Using SIESTA and LDA, a series of runs was performed on Ni2AgAu (C2/m) to locate the thickness of a film with (010) faces at which its net spin moment per atom equals 0.262 μB within 0.001 μB. All calculations start from structures relaxed with PBE. Results can be obtained at 4.2, 5.5, 6.9 and 8.3 Å, but not at intermediate or further settings.

Starting at 4.2 Å, the calculation returns 0.328 μB. The value from the first run, taken at an end of the range, was too high. Since the search cannot go further in that direction, it proceeds to 5.5 Å, where the value is 0.264 μB. Since the last change was in the correct direction but insufficient, 6.9 Å is tried next and yields 0.262 μB. This result is close enough to the target, within the stated tolerance, and the search ends at this point.